This section determines, by calculation with PBEsol in ABINIT, the biaxial strain in its plane that gives PtS2 (single layer) an electron affinity of 4.758 eV to within 0.020 eV. At settings other than 0, +1, +2 and +4 %, no runs could be done.

Starting at 0 %, one obtains 4.605 eV. Since the search began at an end of the range and the result there is too low, only one side of the range is left to examine. The calculation at +1 % gives 4.642 eV. By a linear estimate based on the last two runs, the target lies at about +4.1 %. The next run is therefore at +4 %, with the result 4.805 eV. The target falls between the values obtained at +1 % and at +4 %. At +2 %, an intermediate setting, the result is 4.701 eV. The search ends without a setting that satisfies the tolerance. The results for +2 % and +4 %, which are neighbours in the available range, enclose the target of 4.758 eV. The closer one belongs to +4 % and equals 4.805 eV. The linear estimate for the target is +3.1 %.

The runs described above are listed below in the order in which they were carried out.

```
strain (%),electron affinity (eV)
0,4.605
1,4.642
4,4.805
2,4.701
```